### Identification among crystals that contain sulfur of a crystal with a given Debye temperature

Which of 12 crystals that contain sulfur has a Debye temperature of 185 K, to within 5 K? Candidates are calculated one after another with PET-MAD-S 1.6 in UPET. The volume per atom of each candidate is known from earlier calculations and is listed below.

| candidate | structure | volume per atom (Å³) |
|---|---|---|
| MgCd4S5 | I-4 | 24.77 |
| Pb5Se4S | Immm | 29.02 |
| Mg2GaAgSe2S2 | Pmn2_1 | 23.86 |
| In2TeS | Cm | 29.06 |
| SnPbTeS | P4/mmm | 29.88 |
| SrAu2SiS4 | I222 | 23.66 |
| Zn4TeSe2S | Pmm2 | 23.23 |
| Zn6Be4Te6SeS3 | Pm | 22.88 |
| MgSnCS | R3m | 20.53 |
| MgCu3Se2S2 | P3m1 | 19.92 |
| GeSnS2 | R-3m | 22.28 |
| MgZn2SeS2 | P3m1 | 21.66 |

Earlier results for crystals that contain sulfur show that those with a larger volume per atom mostly have a lower Debye temperature. This trend guides the choice of the next candidate.

1. The initial calculation, for MgSnCS, returns 313 K.
2. With the value too high, Pb5Se4S is chosen next for its larger volume per atom of 29.02 Å³. The calculation returns 184 K.

This crystal therefore meets the target of 185 K within the tolerance and is the one sought.